The task is to find which of 13 crystals that contain germanium has an effective hole mass of 0.29 mₑ, within 0.07 mₑ. We shall calculate the effective hole mass with PBEsol in the unnamed code, taking one candidate after another.

From earlier calculations we already know the band gap of each candidate:

| candidate | structure | band gap (eV) |
|---|---|---|
| Zr3Mn3Ir3Si2Ge | Imm2 | 0.48 |
| ZrGeO4 | I4_1/amd | 4.27 |
| SiGeSn2O8 | Cmmm | 1.43 |
| Si7GeC8 | Pm | 1.90 |
| Ge4PbC5 | R3m | 0.67 |
| Si7Ge5 | P3m1 | 0.36 |
| HfGe3O8 | P-42m | 1.70 |
| Al4GeSb2Te | I-42m | 0.93 |
| Ge2SiN4 | P2_1/m | 2.85 |
| Zr3Mn3Ir3SiGe2 | Imm2 | 0.40 |
| Ba2ZrGeO6 | Amm2 | 2.13 |
| Ti3GeO8 | C2/m | 1.41 |
| Cs2Ag2SiGeO6 | C2 | 1.54 |

A helpful pattern from earlier results on crystals that contain germanium is that a larger band gap usually comes with a larger effective hole mass. We follow it when choosing. We start with ZrGeO4, whose effective hole mass comes out as 2.34 mₑ. We are above the target, so we go to Ti3GeO8, whose band gap is smaller at 1.41 eV. This gives 2.04 mₑ. The result is above the target, so the next candidate should have a smaller band gap. We choose Zr3Mn3Ir3SiGe2, with 0.40 eV, and get 0.28 mₑ. That is close enough to the target of 0.29 mₑ, so the search ends with this crystal.